Among 15 crystals that contain indium, we want the one that reaches an effective electron mass of 0.49 mₑ, within 0.01 mₑ. We compute the effective electron mass with r2SCAN+rVV10 in VASP, one crystal after another. We take the crystal structures as relaxed beforehand with r2SCAN+D3(BJ), and compute everything here on top of them.

Earlier calculations tell us the band gap of all the candidates. Let us write them down.

```json
[
  {"candidate": "In8Se5S3 (Cm)", "band gap (eV)": 1.0},
  {"candidate": "GaInSe2 (P-3m1)", "band gap (eV)": 0.9},
  {"candidate": "InB4As2N3 (Cm)", "band gap (eV)": 0.4},
  {"candidate": "In4Se3S (Pm)", "band gap (eV)": 0.9},
  {"candidate": "In2SeS (Pnma)", "band gap (eV)": 1.1},
  {"candidate": "In2TeSe (Cm)", "band gap (eV)": 0.7},
  {"candidate": "In2Ge4O11 (P-1)", "band gap (eV)": 1.6},
  {"candidate": "In4Se3S (Cm)", "band gap (eV)": 0.9},
  {"candidate": "InB6N7 (Fmm2)", "band gap (eV)": 3.4},
  {"candidate": "Ga7InSe8 (P3m1)", "band gap (eV)": 1.2},
  {"candidate": "InS (P6_3/mmc)", "band gap (eV)": 1.3},
  {"candidate": "Ga2In4TeSe5 (Cm)", "band gap (eV)": 0.7},
  {"candidate": "Ga3In5Se5S3 (Pm)", "band gap (eV)": 1.1},
  {"candidate": "GaIn3Te4 (Pm)", "band gap (eV)": 0.6},
  {"candidate": "In6Te2Se3S (Cm)", "band gap (eV)": 0.8}
]
```

Among crystals that contain indium, a larger band gap mostly goes with a larger effective electron mass, judging by earlier results. That guides our choice here.

1. First up is In2SeS. It comes out at 0.15 mₑ.
2. That lands too low. We choose InB6N7, which has a larger band gap of 3.4 eV, and get 0.50 mₑ.

This crystal meets 0.49 mₑ, and we need to look no further.